The volume per atom of Cd2SeS (P3m1) depends on the strain along [0001] under uniaxial stress. The aim is a value of 26.539 Å³, within 0.010 Å³. The runs use PET-OMAD-S in UPET. Calculations are available only at -1.5, -0.75, 0, +0.75 and +1.5 %.

The search starts at +0.75 %. The result is 26.469 Å³. A result that is too low calls for a change of setting. The change is chosen because stretching a crystal usually gives it more volume. +1.5 % is taken next. It yields 26.539 Å³. This value is close enough to the target. The search is complete.